Among 9 crystals of space group F-43m, a crystal is sought whose Debye temperature equals 430 K, within 20 K. Each candidate is calculated in turn with MACE-MPA-0 in MACE. For each candidate, the volume per atom is known from earlier calculations and is given here.

```
candidate   volume per atom (Å³)
TiNiWMo                     14.6
MgZnIn4O8                   13.2
Mn2FeGe                     11.8
Mg4SiGeO8                   10.1
TiNbRu4                     15.5
MgZnGa4O8                   10.8
TiCrCo4                     12.2
MgZnAl4O8                    9.7
BaSrHfGeO6                  13.1
```

For crystals of space group F-43m, earlier results indicate that the Debye temperature is mostly lower where the volume per atom is larger. This trend guides the choice. As a starting point, TiNiWMo is calculated, giving a Debye temperature of 329 K. Because the last result is too low, BaSrHfGeO6 is chosen next for its smaller volume per atom, 13.1 Å³. It yields 517 K. Joining the last two results by a straight line gives a volume per atom of roughly 13.8 Å³ for the target. With a volume per atom of 13.2 Å³, MgZnIn4O8 is the closest of those left, and its result is 425 K. With this value inside the tolerance, the search is complete after three runs.